The question here is which of 8 crystals of space group P-4m2 has an effective electron mass of 0.129 mₑ to within 0.020 mₑ. We calculate the effective electron mass candidate by candidate with PBE, using VASP.

The band gap of each candidate is known from earlier calculations and is listed below.

```
candidate	band gap (eV)
LuSbN2F2	0.37
Cs2Li2BrCl3	4.56
Cu3Ag3N2	0.51
Lu2TaNbSi4O16	2.72
ZrHfGe2O8	0.97
Cs2Cd2I3Cl3	0.31
MgZnTe2	1.48
K3NaTe2	2.03
```

We are guided by earlier results for crystals of space group P-4m2, in which a larger band gap mostly came with a larger effective electron mass.

1. The search starts with ZrHfGe2O8, which gives 0.253 mₑ.
2. The result exceeds the target, which points to a smaller band gap. We therefore take Cu3Ag3N2 (0.51 eV) and obtain 0.614 mₑ.
3. Cu3Ag3N2 does not follow the rule of thumb: its result lies further from the target, so the band gap is not the whole story. The search continues. Being above the target, this calls for a candidate with a smaller band gap. Cs2Cd2I3Cl3, at 0.31 eV, gives 0.149 mₑ.

That result lies within the tolerance, which makes this crystal the one sought. The search took three runs in total.